**Finding the biaxial strain in its plane that gives HfTiS6 (single layer) a chosen film height**

Our target is a film height of 5.669 Å for HfTiS6 (single layer), within 0.008 Å. We vary the biaxial strain in its plane and calculate each setting with PBEsol in GPAW 26.7.0. We restrict the search to -2, -1, 0, +1 and +2 %, since these are the only settings at which a run is possible.

Our first setting is 0 %. It gives 5.745 Å.

The value lies above the target. A single run gives no direction, so we add a second run at +1 %, which gives 5.705 Å.

If we draw a straight line through the last two results, it hits the target near +1.9 %. At +2 %, the nearest setting, we obtain 5.666 Å.

This is within the tolerance, so the search stops here.